Setting the in-plane stress of SiC (P6_3mc) by biaxial strain in the (0001) plane

This search uses PBEsol in VASP to find out at which biaxial strain in the (0001) plane the in-plane stress of SiC (P6_3mc) comes to 5.62 GPa, within 0.60 GPa. For this, the options are -1, -0.5, +0.5 and +1 %, with nothing outside that list.

We start at -0.5 %, which gives -3.05 GPa. The value so far is too low. Since more stretching needs more tensile stress, the next run uses +0.5 %, which gives 2.93 GPa. Using a straight line through the two latest runs, the estimate is about +0.95 %. The nearest setting available is +1 %. Result: 5.74 GPa. Close enough to 5.62 GPa, so no further runs are needed.